This workflow looks for the share of S replaced by Se that brings the band gap of InS (Pnnm) to 0.412 eV, with a tolerance of 0.030 eV. The calculations use PBEsol in VASP 6.6.1. Only the settings 0, 12.5, 50, 75 and 100 % can be computed.

The starting point is 100 %, and the result there is 0.277 eV. Because the first run was made at an extreme setting and came out too low, every remaining choice lies on one side of it. The workflow therefore moves to 75 %, and this run returns 0.408 eV. This value matches 0.412 eV within the tolerance, which ends the search.